Calculations with r2SCAN in VASP determine at which biaxial strain in the (0001) plane the mean nearest-neighbour distance of AlRuBi2O6 (R-3) reaches 2.0338 Å within 0.0004 Å. Runs exist for 0, +0.5, +1 and +1.5 % and for no other setting.

We start at 0 %, which gives 2.0245 Å. The value so far is too low. Since stretching a crystal usually moves its atoms apart, the next setting is +1 %, which gives 2.0306 Å. A straight line through the last two runs reaches the target at about +1.52 %. The nearest available setting, +1.5 %, gives 2.0335 Å. This meets the target within tolerance, which ends the search.